Finding a target band gap among crystals that contain lanthanum

The task is to find, among 10 crystals that contain lanthanum, one with a band gap of 4.518 eV, within 0.200 eV. Candidates are calculated one by one with vdW-DF-cx in SIESTA. Structures: relaxed first with PBEsol, a separate method.

The mean atomic mass is known for all of them. It is listed below.

\begin{tabular}{lr}
\hline
candidate & mean atomic mass (u) \\
\hline
LaCdCuAu (F-43m) & 128.0 \\
La2Mn2O7 (Fd-3m) & 45.4 \\
LaYRu6B4 (P6/mmm) & 73.1 \\
KLaZrRuO6 (F-43m) & 46.6 \\
LiLa2TaO6 (P2\_1/c) & 56.2 \\
KLaZr2O6 (Amm2) & 45.6 \\
La2SeSO (Pmn2\_1) & 81.0 \\
La2O3 (P-3m1) & 65.2 \\
La2ScAlO6 (P4/mcc) & 44.6 \\
LaAlSi2O7 (C2) & 30.4 \\
\hline
\end{tabular}

Earlier results for crystals that contain lanthanum show a trend. Those with a higher mean atomic mass mostly have a smaller band gap. This guides the choice.

La2O3 is calculated first. It gives 3.802 eV.

Too low. Next comes a crystal with a lower mean atomic mass, LiLa2TaO6 (56.2 u). Result: 3.913 eV.

Since the result is too low, the next candidate has a lower mean atomic mass. This is KLaZrRuO6, with 46.6 u. Its result: 0.000 eV.

With KLaZrRuO6 the result got worse, not better. So the mean atomic mass is not the whole story. The search continues. Since the result is too low, the next candidate has a lower mean atomic mass. This is LaAlSi2O7, with 30.4 u. Its result: 4.655 eV.

This is the crystal that was sought.